The aim here is to find the pressure at which LaCu2 (P6/mmm) has a lattice parameter a of 4.209 Å, give or take 0.003 Å, using calculations with PBEsol in SIESTA. Only certain settings are open to the calculations here, namely 0, 1.5, 3, 4.5 and 6 GPa.

A first calculation at 4.5 GPa comes out at 4.223 Å. At this point the value is too high. It is well established that pressure usually shortens the lattice parameters, so 6 GPa is the sensible next step. It gives 4.210 Å. Close enough to the target of 4.209 Å, that result ends the search.